### Searching films with (010) faces for a target electron affinity

We look among 12 films with (010) faces for an electron affinity of 1.3 eV, within 0.1 eV. The electron affinity is computed for a single candidate at a time, using PBEsol in VASP 6.6.1.

The band gap of every candidate is already known from earlier calculations. Here they are.

| candidate | crystal structure | film | band gap (eV) |
|---|---|---|---|
| GeSnO4(010) | Cmmm | 9.8 Å | 0.938 |
| MgZnO2(010) | Pmmn | 8.5 Å | 2.245 |
| AlB3As2P2(010) | Cm | 8.5 Å | 0.367 |
| MgZn2CdO4(010) | Cm | 6.7 Å | 1.429 |
| OsSbSe(010) | P2_1/c | 12.6 Å | 0.200 |
| ScAlInN3(010) | Imm2 | 6.7 Å | 1.509 |
| AlInAsP(010) | Pm | 10.2 Å | 0.811 |
| SiGe(010) | Cm | 3.9 Å, H-capped | 1.952 |
| AgBi2S3Br(010) | P2_1/m | 10.0 Å | 1.103 |
| Sn2Sb2Te5(010) | Cm | 6.2 Å | 0.595 |
| CaF2(010) | Pnma | 7.1 Å | 6.667 |
| Zn3SeS2(010) | Imm2 | 11.6 Å | 1.973 |

For films with (010) faces, earlier results point one way. When the band gap is larger, the electron affinity is mostly smaller. That helps decide which candidate to try.

1. For AgBi2S3Br(010), the first candidate, the electron affinity is 4.2 eV.
2. The result is above the target. We turn to a crystal with a larger band gap: MgZnO2(010), at 2.245 eV. Its result is 3.0 eV.
3. That is too high. So the next crystal should have a larger band gap. We pick CaF2(010), with 6.667 eV. It gives 1.2 eV.

That is close enough to 1.3 eV. The search among the crystals ends here.